Calculations with MACE-MPA-0 in MACE are used, one candidate at a time, to find which of 11 crystals of three elements has a Debye temperature of 240 K to within 10 K.

Earlier calculations give the mean nearest-neighbour distance of each candidate, as listed below.

| candidate | mean nearest-neighbour distance (Å) |
|---|---|
| LiInSe2 (I4_1/amd) | 2.73 |
| Ni2TeO6 (P4_2/mnm) | 1.95 |
| ZrHf3N4 (Pmmm) | 2.25 |
| NiPdSi4 (P4/mmm) | 2.39 |
| Hf4TiC5 (Immm) | 2.28 |
| Ni2CuIr (Pmmm) | 2.58 |
| SrCdO2 (P4/mmm) | 2.49 |
| Pb5Te4Se (R-3m) | 3.24 |
| In3CoNi2 (Cmmm) | 2.63 |
| CoCuW6 (Pm-3) | 2.50 |
| Al3Ga4As7 (Cm) | 2.48 |

For crystals of three elements, earlier results indicate that a larger mean nearest-neighbour distance usually comes with a lower Debye temperature. The search uses this as a guide. The first candidate is SrCdO2, with a Debye temperature of 402 K. The result is too high, so the next candidate should have a larger mean nearest-neighbour distance: LiInSe2, at 2.73 Å, which gives 235 K. Here the tolerance is met, and this crystal is the one that was looked for.